The question here is which of 11 films that contain tin has a surface energy of 1.12 J/m², within 0.04 J/m². The surface energy is calculated for one candidate at a time with SevenNet-0 in SevenNet.

From earlier calculations, the mean nearest-neighbour distance is available for every candidate. These values appear in the table that follows.

```
candidate        crystal structure    film  mean nearest-neighbour distance (Å)
SnPb2SeS2(010)                  Cm   8.5 Å                                2.727
SnO2(001)                     Pa-3   5.1 Å                                2.025
Mg2Sn(110)            antifluorite   9.5 Å                                2.924
GeSn2Te2Se(010)             P2_1/m   6.5 Å                                2.783
Fe3Sn(110)                   Fm-3m   6.3 Å                                2.548
Na2ZnSnO4(010)                C2/m   7.9 Å                                2.105
SiSnC(11-20)                  P3m1   5.5 Å                                1.994
LiPt2Sn(10-10)            P6_3/mmc   7.8 Å                                2.641
Cu3Sn(0001)               P6_3/mmc   8.6 Å                                2.642
SiSn(100)                    I-4m2  10.7 Å                                2.817
CuAu3Sn4(100)                 C2/m  10.8 Å                                2.689
```

Within films that contain tin, earlier results show that the surface energy is mostly lower where the mean nearest-neighbour distance is larger. This tendency guides the selection.

For CuAu3Sn4(100), the first candidate, the surface energy comes out as 0.49 J/m². Too low a result points to a smaller mean nearest-neighbour distance, and SnO2(001), at 2.025 Å, is calculated next, yielding 1.22 J/m². From a straight line through the last two points, a mean nearest-neighbour distance of about 2.116 Å should meet the target. The nearest candidate left is Na2ZnSnO4(010), at 2.105 Å, giving 1.12 J/m². The tolerance is satisfied, which identifies this crystal as the one the search was looking for.